The question is at which strain along [111] under uniaxial stress the mean nearest-neighbour distance of La4Sb3 (I-43d) reaches 3.2191 Å, within 0.0010 Å. I answer it with PET-OMAD-S calculations in UPET. I can run the calculations only at the following settings: -2.4, -1.6, -0.8 and 0 %.

I begin with a run at 0 % and obtain 3.2287 Å. The result so far is too high. Since stretching a crystal usually moves its atoms apart, I move to −1.6 %, which gives 3.2110 Å.

I estimate the target at about −0.87 % with a straight line through the previous two runs. Running at −0.8 %, the nearest setting, I obtain 3.2195 Å. This is close enough to 3.2191 Å, so no further run is needed.